This search looked for a crystal among 8 crystals that contain zinc whose transverse speed of sound came to 1.99 km/s within 0.02 km/s, calculating each candidate in turn with Stillinger-Weber in LAMMPS 22 Jul 2025.

The candidates and their known values of mean atomic mass were as follows.

```json
[
  {"candidate": "ZnCd2Hg2S5", "structure": "Cm", "mean atomic mass (u)": 85.17},
  {"candidate": "HgZnTe2", "structure": "P-4m2", "mean atomic mass (u)": 130.29},
  {"candidate": "ZnCd2Se3", "structure": "Imm2", "mean atomic mass (u)": 87.85},
  {"candidate": "Zn4Te2SeS", "structure": "P1", "mean atomic mass (u)": 78.47},
  {"candidate": "ZnCdTe2", "structure": "R3m", "mean atomic mass (u)": 108.25},
  {"candidate": "ZnCd2HgSe2S2", "structure": "Aem2", "mean atomic mass (u)": 89.11},
  {"candidate": "ZnCd3SeS3", "structure": "Amm2", "mean atomic mass (u)": 72.22},
  {"candidate": "Zn4Te3Se", "structure": "P3m1", "mean atomic mass (u)": 90.41}
]
```

For crystals that contain zinc, earlier results showed that the transverse speed of sound was mostly lower where the mean atomic mass was higher. The search made use of this. Calculation began with ZnCd3SeS3, whose transverse speed of sound came out at 2.82 km/s. The result exceeded the target, and ZnCdTe2, whose mean atomic mass was 108.25 u, was chosen for its higher mean atomic mass. It gave 1.88 km/s. The result fell short of the target, and Zn4Te3Se, whose mean atomic mass was 90.41 u, was chosen for its lower mean atomic mass. It gave 2.15 km/s. After three runs, the search was closed with no crystal found. The guiding rule and the earlier results placed the mean atomic mass of the wanted crystal between 90.41 u and 108.25 u. No candidate left to try lay in this interval. The nearest value obtained was 1.88 km/s, for ZnCdTe2.